I tried to identify which of 8 crystals that contain barium has a minimum direct gap matching 3.23 eV within 0.05 eV. For this I ran TM calculations in VASP, one candidate at a time. For every candidate the mean atomic mass was known beforehand, as shown in the table.

```
candidate         structure  mean atomic mass (u)
Ba2LaTaO6              C2/m                    69
BaTiO3     cubic perovskite                    47
Ba2ZrTiO6             Fm-3m                    51
Ba2SnO4              I4/mmm                    65
Ba2ScTaO6             Fm-3m                    60
Ba2HfTiO6              P4mm                    60
Ba2SrO3                Cmcm                    68
Ba2ZrTiS6             Fm-3m                    61
```

I chose the next candidate based on earlier results for crystals that contain barium, where a higher mean atomic mass usually comes with a larger minimum direct gap.

The search started with Ba2ZrTiO6, whose minimum direct gap turned out to be 2.46 eV. The value was too low. I therefore picked Ba2ScTaO6, with a higher mean atomic mass of 60 u, and got 3.19 eV. So this is the crystal I was searching for, and I stopped at this point.